Finding the pressure that gives ZrGe2SnSe8 (Pmm2) the wanted lattice parameter b

We want to know at what pressure the lattice parameter b of ZrGe2SnSe8 (Pmm2) comes to 5.2163 Å, give or take 0.0090 Å. To find out, we run PBE+D3(BJ) in GPAW. You can pick from 0, 2, 4 and 8 GPa, and no other settings are possible for the runs.

The first run, at 0 GPa, gives 5.3069 Å.

A value that is too high has to be corrected, and because pressure usually shortens the lattice parameters, the correction means going to 2 GPa. That run gives 5.2678 Å.

Fitting a straight line to the last two points gives about 4.6 GPa. The closest setting we can use is 4 GPa, with a result of 5.2157 Å.

This value is close enough to the target, and we stop after three runs.